The question here is which of 9 crystals that contain platinum has a Young's modulus of 194.33 GPa, to within 6.00 GPa. I calculated the Young's modulus of the candidates one after another with PET-OMat-S, using UPET.

Table 1 lists the formation energy of each candidate, taken from earlier calculations.

```
candidate	structure	formation energy (eV/atom)
YPt3B	R-3m	-0.77
Ag2PtIr3	P4mm	0.07
MnCoPdPt5	Pmm2	-0.18
PdPtSi	half-Heusler	-0.69
FeNi2Pt3	P2/m	-0.16
CoNi2Pt	R-3m	0.01
PtBi	CsCl type	-0.04
MnFe2Co5Pt2	P4mm	-0.04
NbInPt	half-Heusler	-0.40
```

The choice of candidates was guided by earlier results for crystals that contain platinum, in which a higher formation energy was mostly accompanied by a higher Young's modulus.

The search opened with YPt3B, which yielded 124.79 GPa.

The value falls short of the target. I therefore chose a candidate with a higher formation energy, namely NbInPt (−0.40 eV/atom), and obtained 152.84 GPa.

The result lies below the target, which calls for a higher formation energy. I took FeNi2Pt3, at −0.16 eV/atom, and its calculation gave 248.13 GPa.

This is too high, so I turned to a crystal with a lower formation energy: MnCoPdPt5, whose formation energy is −0.18 eV/atom. It gave 191.23 GPa.

With this result inside the tolerance, I identified this crystal as the one sought.